Among 12 crystals that contain selenium, a crystal with a minimum direct gap of 2.359 eV, within 0.060 eV, is sought. Each minimum direct gap comes from a G0W0@PBE calculation in VASP 6.6.1, done one candidate after another. Before these calculations, all structures were relaxed with PBE+D3(BJ).

The mean atomic mass of each candidate is already known and is listed below.

```
candidate          mean atomic mass (u)
BiSbTeSe2 (P2/m)                 123.26
Sb3AsSe3 (R3m)                    96.73
W2Se3S (P3m1)                    106.11
In2SeS (P6_3mc)                   85.17
Mo2SeS3 (P3m1)                    61.18
Ga3InSe2S2 (P3m1)                 68.26
InSe (P6_3/mmc)                   96.90
W3MoTe2Se6 (Pmm2)                114.71
Ga2TeSe (P-3m1)                   86.50
ZnSe (wurtzite)                   72.18
WTeSe (P6_3mc)                   130.14
Al4TeSe2S (P3m1)                  53.19
```

Earlier results for crystals that contain selenium show that those with a higher mean atomic mass mostly have a smaller minimum direct gap, and this guides the choice.

The first candidate is Mo2SeS3, with a minimum direct gap of 1.741 eV. Too low. Next comes Al4TeSe2S, whose mean atomic mass is lower at 53.19 u, and it gives 2.373 eV. This is within the tolerance of the target, so this crystal is the one sought.